The aim is to find the biaxial strain in the (0001) plane that brings the maximum atomic spin moment of Co7Mo6 (R-3m) to 0.858 μB, to within 0.010 μB. Each run is a calculation with PBEsol in GPAW 26.7.0. Calculations are available only at -0.8, 0, +0.8 and +1.6 %.

The first run, at +0.8 %, gives 1.043 μB. The result lies above the target. Since one run cannot show the direction, a second one is made at -0.8 %. It yields 0.864 μB. That is close enough to the target of 0.858 μB, and the search stops here.